### Targeting a prescribed volume per atom of SrCaSi (Pnma) via the biaxial strain in the (001) plane

For SrCaSi (Pnma), the biaxial strain in the (001) plane required for a volume per atom of 29.7 Å³ within 0.1 Å³ is located by successive PBEsol runs in VASP 6.6.1. Calculations are available only at the following settings: -1, 0, +1 and +2 %.

An initial run at 0 % gives 29.3 Å³. The current value is too low. Since stretching a crystal usually gives it more volume, the next run uses +2 % and gives 30.0 Å³. A straight line through the last two runs reaches the target at about +1.1 %. The nearest available setting, +1 %, gives 29.7 Å³. This agrees with the target within the tolerance. The search ends after three runs.